Our question: at what biaxial strain in the (0001) plane does the band gap of AlGa2As3 (P3m1) reach 0.854 eV, within 0.030 eV? We answer it with GLLB-SC calculations in GPAW. Keep in mind where the structures come from. They were relaxed earlier with PBEsol. The answer must come from the settings we can actually run. Those are -1.2, 0, +1.2 and +2.4 %, and only those.

Our starting point is 0 %. There the value is 1.256 eV.

The result lies above the target. One run gives no direction, so we test -1.2 %. That gives 1.398 eV.

Draw a straight line through the last two runs. It reaches the target at about +3.4 %. The nearest available setting is +2.4 %. It gives 0.845 eV.

That meets the target of 0.854 eV. The answer is +2.4 %, with 0.845 eV. It took three runs.